Which of the 12 crystals of three elements has a bulk modulus of 177 GPa, give or take 6 GPa? I checked one candidate at a time with r2SCAN calculations in VASP 6.6.1.

For each candidate, the mean nearest-neighbour distance is known from previous calculations:

| candidate | structure | mean nearest-neighbour distance (Å) |
|---|---|---|
| ThGeO4 | I4_1/amd | 1.860 |
| CsPbBr3 | cubic perovskite | 3.204 |
| Cd6TeS5 | P31m | 2.569 |
| In2AsP | P4/mmm | 2.792 |
| In2SbAs | R3m | 2.697 |
| BaSiO3 | cubic perovskite | 2.053 |
| ZrCoAs | half-Heusler | 2.513 |
| Al2TeS | P4/mmm | 2.776 |
| Sc2InN3 | I4/mmm | 2.237 |
| PbAs2O6 | P-31m | 1.921 |
| RuAsP | Pmn2_1 | 2.345 |
| GaAlSb2 | P3m1 | 2.664 |

Earlier results for crystals of three elements show that those with a larger mean nearest-neighbour distance mostly have a lower bulk modulus, so I used that to guide the choice. BaSiO3 came first and gave 205 GPa. Since the result was too high, I moved to a crystal with a larger mean nearest-neighbour distance, Sc2InN3 (2.237 Å), and got 202 GPa. That is too high, so the next candidate needed a larger mean nearest-neighbour distance: RuAsP, with 2.345 Å. It gave 180 GPa. Since this is within the tolerance, this crystal is the answer, found after three runs.